Which of these 8 crystals that contain yttrium has an effective hole mass of 1.0 mₑ, within 0.1 mₑ? We calculate the effective hole mass one candidate at a time with PBE in CP2K. The crystal structures were relaxed beforehand with LDA, a different method from the one used here. Earlier calculations provide the minimum direct gap for every candidate, listed in the following table.

```
candidate  structure  minimum direct gap (eV)
LuYAl2O6       I-42m                      3.8
YAlGaN3         P3m1                      1.5
YSc2In2N5        R3m                      1.1
YGaBiN3         P3m1                      0.6
YSc3In2N6       C2/m                      0.6
YScAlN3         Imm2                      1.0
YScGaN3         P3m1                      1.8
Y3GaInN5         R3m                      1.5
```

We can use what is known for crystals that contain yttrium. In earlier results, those with a larger minimum direct gap mostly had a larger effective hole mass, so that is how we pick. The first candidate is YGaBiN3, and its effective hole mass comes out as 0.3 mₑ. Since that is too low, we choose LuYAl2O6, with a larger minimum direct gap of 3.8 eV, and obtain 1.0 mₑ. So this crystal is the one we were looking for.